For TiMoN2 (C2/m), the biaxial strain in the (100) plane is sought at which the volume per atom equals 9.756 Å³ within 0.020 Å³. All runs use PBEsol in the unnamed code. Runs exist for -0.8, 0, +0.8 and +1.6 % only.

The search begins at +0.8 %, with a result of 9.702 Å³. At this point the value is too low. From physics, stretching a crystal usually gives it more volume, so +1.6 % comes next, with a result of 9.803 Å³. Between +0.8 % and +1.6 %, which are neighbours among the available settings, the result passes through 9.756 Å³, yet neither run lands within the tolerance. The search ends with +1.6 % as the closest, at 9.803 Å³. Interpolating linearly gives about +1.23 %.